The task is to find the strain along [001] under uniaxial stress at which LuSc2N3 (Immm) has a mean nearest-neighbour distance of 2.2696 Å, to within 0.0006 Å. I use r2SCAN in VASP for the runs. The available settings are 0, +0.8, +1.6 and +2.4 %. I cannot run the calculation at any other value.

The first run, at 0 %, gives 2.2684 Å.

The value so far is too low. Since stretching a crystal usually moves its atoms apart, I moved to +0.8 %, which gave 2.2714 Å. This search found no setting within the tolerance. The target, 2.2696 Å, lies between the results of the neighbours 0 % and +0.8 %. I keep 0 % as the closest, with 2.2684 Å, and a linear estimate between the two gives about +0.32 %.